At which pressure does the volume per atom of Re3B (Cmcm) come to 12.22 Å³, within 0.01 Å³? I used r2SCAN calculations in the unnamed plane-wave code to find out. I can only run the calculation at the following settings: 0, 3, 6 and 9 GPa.

My first run was at 6 GPa, and the result is 12.13 Å³. So far the value is too low. Since pressure lowers the volume per atom, I moved to 0 GPa, which gives 12.32 Å³.

A straight line through the two latest runs points to about 3.2 GPa. The nearest available setting is 3 GPa, where I obtained 12.22 Å³. The result meets the target of 12.22 Å³ within the tolerance, so the search ends after three runs.

The table below lists all runs described above, in the order in which I made them.

| pressure (GPa) | volume per atom (Å³) |
|---|---|
| 6 | 12.13 |
| 0 | 12.32 |
| 3 | 12.22 |